Here is a search problem. For ZnCd5Se3S3 (P3m1), at which biaxial strain in the (0001) plane does the volume per atom come to 25.44 Å³ within 0.03 Å³? The runs use Stillinger-Weber in LAMMPS. Only the settings -1, -0.5, 0, +0.5 and +1 % are open to us, so we work with these.

At 0 %, the first calculation gives 25.21 Å³.

With the result too low, we use a piece of physics: stretching a crystal usually gives it more volume. That puts the next setting at +0.5 %, and the calculation gives 25.38 Å³.

The last step went the right way but not far enough, so we go further to +1 %. This gives 25.55 Å³.

No setting meets the target. The neighbouring settings +0.5 % and +1 % give results on either side of 25.44 Å³, yet both miss the tolerance. Of the two, +0.5 % comes closest with 25.38 Å³. Drawing a straight line between them, we would expect the target at about +0.68 %.